The aim was to find, among 15 crystals that contain phosphorus, one whose band gap is 0.412 eV to within 0.060 eV, calculating candidates one after another with r2SCAN in GPAW 26.7.0. Each structure was first relaxed with PBE, and these calculations started from the result.

The candidates and their known mean atomic mass are as follows.

<table>
<tr><th>candidate</th><th>structure</th><th>mean atomic mass (u)</th></tr>
<tr><td>K2Cd2SbP</td><td>P3m1</td><td>75.96</td></tr>
<tr><td>Al8Sb3As3P2</td><td>P3m1</td><td>54.24</td></tr>
<tr><td>SrCa2BiP</td><td>P4/mmm</td><td>81.55</td></tr>
<tr><td>K4ZnAsP</td><td>R3m</td><td>46.81</td></tr>
<tr><td>Y4PS3</td><td>Pm-3m</td><td>60.35</td></tr>
<tr><td>Ba2SrBiP</td><td>P4/mmm</td><td>120.45</td></tr>
<tr><td>Al3GaP2N2</td><td>Pm</td><td>30.08</td></tr>
<tr><td>Ti4Ni3P8</td><td>P-4m2</td><td>41.02</td></tr>
<tr><td>Na2PbPN</td><td>P4/mmm</td><td>59.63</td></tr>
<tr><td>GaInSbP</td><td>P3m1</td><td>84.32</td></tr>
<tr><td>AlIn2As2P</td><td>P3m1</td><td>72.91</td></tr>
<tr><td>Al2Ga4As3P3</td><td>P-4m2</td><td>54.21</td></tr>
<tr><td>Ga3In3As4P2</td><td>C222</td><td>76.27</td></tr>
<tr><td>Al3Ga2InP6</td><td>P31m</td><td>43.42</td></tr>
<tr><td>In2PCl</td><td>Pmn2_1</td><td>74.02</td></tr>
</table>

For crystals that contain phosphorus, earlier results show a smaller band gap mostly where the mean atomic mass is higher, so this trend guides the search.

The first candidate is K4ZnAsP, whose band gap comes out as 1.156 eV.

This is too high, so we turned to a crystal with a higher mean atomic mass: AlIn2As2P, whose mean atomic mass is 72.91 u, gives 0.787 eV.

The result exceeds the target, so the next choice was GaInSbP, with its higher mean atomic mass of 84.32 u. It gives 0.000 eV.

A linear estimate from the last two results points to a mean atomic mass of about 78.35 u. Among those left, Ga3In3As4P2 (76.27 u) is closest, with a result of 0.390 eV.

With this the target of 0.412 eV is met within the tolerance, and this crystal is the answer.